### Finding the strain along [001] under uniaxial stress at which Fe3C (Pnma) reaches a target density

This section seeks the strain along [001] under uniaxial stress that brings the density of Fe3C (Pnma) to 7.80 g/cm³, within 0.01 g/cm³. The calculations are done with PBE in GPAW. Only the settings -2, -1, 0, +1 and +2 % were available for the runs.

With 0 % as the first setting, the result is 7.77 g/cm³. It is known that stretching a crystal usually lowers its density. With the present value too low, the next run therefore uses −2 %, which yields 7.83 g/cm³. Drawing a straight line through the last two results puts the target at about −1.0 %, so the next run is at −1 %, the nearest setting available. It gives 7.80 g/cm³. Here the tolerance is met, and the search stops after three runs in total.

In the table below, the runs described above appear in the order in which they were carried out.

| strain (%) | density (g/cm³) |
|---|---|
| 0 | 7.77 |
| −2 | 7.83 |
| −1 | 7.80 |